The pressure is to be found at which ZnNiPCl (I-4m2) has a lattice parameter c of 12.5189 Å, within 0.0300 Å. Calculations are done with PET-OMAD-S in UPET 0.3.1. Runs are restricted to the settings 0, 1.5, 3 and 6 GPa.

The first run is made at 0 GPa. Result: 12.7240 Å. The value so far is too high. Since pressure usually shortens the lattice parameters, 3 GPa was run next. It gave 12.5763 Å. The step went the right way and fell short, so 6 GPa is tried next. It gives 12.4321 Å. 3 GPa and 6 GPa are neighbouring settings. The target of 12.5189 Å lies between their results, but neither is within the tolerance. The closest is 3 GPa, with 12.5763 Å. Linear interpolation between the two results puts the target at about 4.2 GPa.